The task here is to find the biaxial strain in the (001) plane at which B2SbAs (P-4m2) has a volume per atom of 15.619 Å³, allowing 0.030 Å³ either way. The calculations use PBEsol in Quantum ESPRESSO. The settings at which I am able to carry out runs are -2.25, -1.5, -0.75 and 0 %.

I start with a run at 0 % and obtain 15.687 Å³. My result is too high at this point. Since stretching a crystal usually gives it more volume, the next setting should be -0.75 %. It gives 15.520 Å³. I have to stop here without a setting that works. The target, 15.619 Å³, falls between the results for -0.75 % and 0 %, and these are adjacent settings. The nearer result belongs to 0 % (15.687 Å³). Linear interpolation gives about -0.31 % for the target.